# Adjustment of the shear modulus of ZnTe (zinc blende) by share of Te replaced by S

At which share of Te replaced by S does the shear modulus of ZnTe (zinc blende) come to 27.84 GPa, to within 0.50 GPa? Calculations with PBEsol in VASP are used to answer this. Calculations are available only at the following settings: 0, 25, 50, 75 and 100 %.

The initial setting is 75 %, and the corresponding result is 31.02 GPa. The result lies above the target. To establish the direction of the trend, a second run is performed at 50 %, with the result 27.91 GPa. With this result inside the tolerance, the search is complete after two runs.